The search covers 11 crystals that contain cobalt. Target: a density of states near the Fermi level of 0.22 states/eV per atom, within 0.03 states/eV per atom. Each run is one PBEsol calculation in GPAW for one candidate. Here is the mean nearest-neighbour distance for each candidate, taken from earlier calculations.

```json
[
  {"candidate": "ZrCo2PbO6", "structure": "P4/mmm", "mean nearest-neighbour distance (Å)": 1.993},
  {"candidate": "Al2CoNi", "structure": "P2_1", "mean nearest-neighbour distance (Å)": 2.383},
  {"candidate": "Fe3CoNiPd", "structure": "P4mm", "mean nearest-neighbour distance (Å)": 2.482},
  {"candidate": "CoNi2O3", "structure": "P-3m1", "mean nearest-neighbour distance (Å)": 2.063},
  {"candidate": "Co2NiPt", "structure": "Cmmm", "mean nearest-neighbour distance (Å)": 2.527},
  {"candidate": "ScZrCo4", "structure": "F-43m", "mean nearest-neighbour distance (Å)": 2.529},
  {"candidate": "CoIr", "structure": "P3m1", "mean nearest-neighbour distance (Å)": 2.503},
  {"candidate": "Mn2CoO3", "structure": "P-3m1", "mean nearest-neighbour distance (Å)": 2.126},
  {"candidate": "CoPtSi2Ge2", "structure": "R-3m", "mean nearest-neighbour distance (Å)": 2.373},
  {"candidate": "CoNi2Si6", "structure": "Immm", "mean nearest-neighbour distance (Å)": 2.308},
  {"candidate": "AlCo2Mo", "structure": "P4/mmm", "mean nearest-neighbour distance (Å)": 2.479}
]
```

Earlier results for crystals that contain cobalt show that a larger mean nearest-neighbour distance mostly goes with a higher density of states near the Fermi level. This guides the choice.

1. First candidate: CoNi2Si6. Result: 0.15 states/eV per atom.
2. Since the result is too low, we choose a crystal with a larger mean nearest-neighbour distance. This is CoPtSi2Ge2, at 2.373 Å. Its result is 0.23 states/eV per atom.

This crystal meets the target of 0.22 states/eV per atom. The search ends after two runs.